I looked for a crystal among 11 films with (110) faces whose electron affinity is 5.10 eV to within 0.20 eV, computing one at a time with PBEsol in ABINIT. The structures were relaxed with PBE beforehand. Each candidate's band gap, from earlier calculations:

| candidate | crystal structure | film | band gap (eV) |
|---|---|---|---|
| Hg3TeSe2(110) | – | 7 Å, Se at the surface | 0.475 |
| KCl(110) | – | 8 Å, K at the surface | 4.135 |
| BP(110) | zinc blende | 8.0 Å | 0.471 |
| Rb2KCl3(110) | – | 8 Å, Rb at the surface | 4.137 |
| Hg3TeS2(110) | – | 7 Å, S at the surface | 0.324 |
| SiS2(110) | – | 14 Å, S at the surface | 2.435 |
| AlP(110) | zinc blende | 17.5 Å | 1.078 |
| HgTe(110) | – | 7 Å, Te at the surface | 0.686 |
| KNa2Cl3(110) | – | 8 Å, Na at the surface | 3.413 |
| GaP(110) | zinc blende | 9.7 Å | 0.953 |
| Si7Te2S12(110) | – | 14 Å, Te at the surface | 1.631 |

Earlier results for films with (110) faces show that a larger band gap mostly goes with a smaller electron affinity, which guides the choice here.

First candidate HgTe(110), result 4.32 eV. Fell short. Next, Hg3TeS2(110), whose band gap is smaller at 0.324 eV, gives 5.32 eV. Joining the last two results by a straight line, the target falls at a band gap of about 0.404 eV. Next is BP(110), at 0.471 eV: 5.22 eV. So this one matches 5.10 eV, and the search ends here.